# Identifying a crystal with a prescribed density among crystals that contain carbon

To find a crystal among 12 crystals that contain carbon whose density equals 5.665 g/cm³ within 0.400 g/cm³, we calculated the density candidate by candidate using SevenNet-0 in SevenNet. The table below gives the known mean atomic mass for every candidate.

```json
[
  {"candidate": "TiMo2Si2C5", "structure": "R3m", "mean atomic mass (u)": 35.60},
  {"candidate": "TaCrCN", "structure": "Pmm2", "mean atomic mass (u)": 64.74},
  {"candidate": "Ti7C2N5", "structure": "C2/m", "mean atomic mass (u)": 30.65},
  {"candidate": "Hf4CN", "structure": "P2/c", "mean atomic mass (u)": 123.33},
  {"candidate": "LaAl3C3", "structure": "P6_3/mmc", "mean atomic mass (u)": 36.56},
  {"candidate": "Li4Te6CO", "structure": "P-62m", "mean atomic mass (u)": 68.45},
  {"candidate": "HfTaCN", "structure": "R3m", "mean atomic mass (u)": 96.36},
  {"candidate": "Si7Ge4C", "structure": "Cm", "mean atomic mass (u)": 41.59},
  {"candidate": "Ge3C2", "structure": "Imm2", "mean atomic mass (u)": 48.38},
  {"candidate": "ZrHfC2", "structure": "R-3m", "mean atomic mass (u)": 73.43},
  {"candidate": "Zr2CN", "structure": "R-3m", "mean atomic mass (u)": 52.12},
  {"candidate": "TiSi5C6", "structure": "P3m1", "mean atomic mass (u)": 21.70}
]
```

For crystals that contain carbon, a higher mean atomic mass has mostly been found alongside a higher density in earlier results, which informed the order in which candidates were examined. The search started with Ti7C2N5, whose density comes out as 5.229 g/cm³. This is below the target, so we turned to a crystal with a higher mean atomic mass, namely TiMo2Si2C5 (35.60 u), which gives 4.989 g/cm³. Unexpectedly in light of the rule of thumb, TiMo2Si2C5 brings the value further from the target, implying that more than the mean atomic mass is involved. We then continued the search. As the value lies below the target, the search continued with Si7Ge4C, which has a higher mean atomic mass of 41.59 u and gives 3.557 g/cm³. The result for Si7Ge4C did not follow the expected trend and moved away from the target, a reminder that the mean atomic mass is not all that matters. The search went on from there. As the value lies below the target, the search continued with TaCrCN, which has a higher mean atomic mass of 64.74 u and gives 10.904 g/cm³. Going by a linear estimate through the last two results, the target lies at a mean atomic mass near 48.23 u. Among the remaining crystals, Ge3C2 is closest with 48.38 u, and it gives 5.796 g/cm³. With agreement within the tolerance, this crystal is the one sought, found after five runs.